## Protocol: the biaxial strain in the (0001) plane needed for a target mean nearest-neighbour distance of ZrNb3C4 (R-3m)

Using VASP with PBE, I determine at which biaxial strain in the (0001) plane the mean nearest-neighbour distance of ZrNb3C4 (R-3m) is 2.2881 Å, to within 0.0030 Å. My calculations are restricted to the settings -3, -1.5, 0, +1.5 and +3 %, so I cannot evaluate any value in between.

Run 1 is at +1.5 %. It gives 2.2742 Å. The last run left the value too low. Given that stretching a crystal usually moves its atoms apart, the next setting should be +3 %. With it I get 2.2898 Å. The result lies within the tolerance. I end the search after two runs. An interpolation between the runs puts exactly 2.2881 Å at roughly +2.84 %.